## Adjusting biaxial strain in the (001) plane to reach a target density in Si2SnO6 (C2)

The question is: what biaxial strain in the (001) plane brings the density of Si2SnO6 (C2) to 3.434 g/cm³, to within 0.008 g/cm³? The calculations use PBE in GPAW. The available settings are -2.4, -1.6, -0.8 and 0 %. Values between them cannot be run.

Run 1 is at 0 % and gives 3.365 g/cm³.

The next run uses -1.6 % and gives 3.450 g/cm³. This choice follows from two facts: the value so far is too low, and stretching a crystal usually lowers its density.

The target is between what -1.6 % and 0 % give. The next setting, -0.8 %, lies between them and gives 3.408 g/cm³.

No available setting meets the tolerance. The settings -1.6 % and -0.8 % are neighbours, and the target of 3.434 g/cm³ falls between their results. Of these, -1.6 % comes closest, with 3.450 g/cm³. Linear interpolation between them places the target at about -1.30 %.